**Finding a crystal with a target formation energy among crystals that contain potassium**

Here the search runs over crystals, not settings: 10 crystals that contain potassium, each calculated in turn with SevenNet-0 in SevenNet, until one has a formation energy of −0.79 eV/atom within 0.09 eV/atom.

We start from the volume per atom values of the candidates, which come from earlier calculations:

| candidate | structure | volume per atom (Å³) |
|---|---|---|
| K2Sr2Si2O7 | P-3 | 17.8 |
| KCaBi | P4/nmm | 42.0 |
| KZnF3 | cubic perovskite | 14.0 |
| K2MgH4 | I4/mmm | 16.0 |
| KNa2Ti2AgO6 | C2 | 14.4 |
| KCdGeO3F | P-6m2 | 17.8 |
| KTlSeO | Pmm2 | 28.3 |
| KNaNb2O6 | Pmma | 13.1 |
| KAuC2N2 | R-3 | 24.3 |
| K2CuPbI6 | Fm-3m | 42.8 |

Earlier results for crystals that contain potassium show that those with a larger volume per atom mostly have a higher formation energy. We use this to guide the choice.

We start with KCaBi. Its formation energy comes out as −0.67 eV/atom.

Since the value is too high, the next candidate has a smaller volume per atom: KTlSeO with 28.3 Å³, giving −0.77 eV/atom.

This is the crystal we were looking for.